We have been working through 14 crystals that contain germanium to find one with a volume per atom of 21.7 Å³, within 1.0 Å³, by calculating the volume per atom of each candidate in turn with optB88-vdW in SIESTA.

Below, each candidate appears with its mean atomic mass, which was available from the outset.

```
candidate     structure  mean atomic mass (u)
Zn2CdGeSn2O8       C2/m                 48.66
NaMgGe           P4/nmm                 39.98
HfGeO4             P2/c                 52.52
ZrNi2GeN4            Cm                 42.16
Ge3SnI8            P3m1                112.65
CsGeI2F              Pm                 95.67
Ti3Ir3SiGe2          P3                 99.29
Si3Ge3N8           Imm2                 29.59
TiGe2              Fddd                 64.38
GeO2           P4_2/mnm                 34.88
Si4GeSnC2            Pm                 40.96
GeSnPb2Cl8         P2/m                 74.11
Ge3SnS4              Pm                 58.10
Si4Ge2SnC3          R3m                 41.23
```

The selection was guided by the trend seen earlier for crystals that contain germanium, in which a higher mean atomic mass mostly comes with a larger volume per atom.

The search opened with Ge3SnI8, which gave 37.8 Å³. This is too high, so we turned next to a crystal with a lower mean atomic mass, namely TiGe2, whose mean atomic mass is 64.38 u. It gave 16.6 Å³. Following a straight line through the previous two results, we looked for a mean atomic mass near 75.99 u. The best match left was GeSnPb2Cl8, with 74.11 u, and it gave 27.6 Å³. No crystal matching the target of 21.7 Å³ was found. According to the rule that steered the search and the values computed so far, the wanted crystal would have a mean atomic mass somewhere between 64.38 u and 74.11 u, and the untried candidates all lie outside this window. The result closest to it was TiGe2's, at 16.6 Å³, after three runs in all.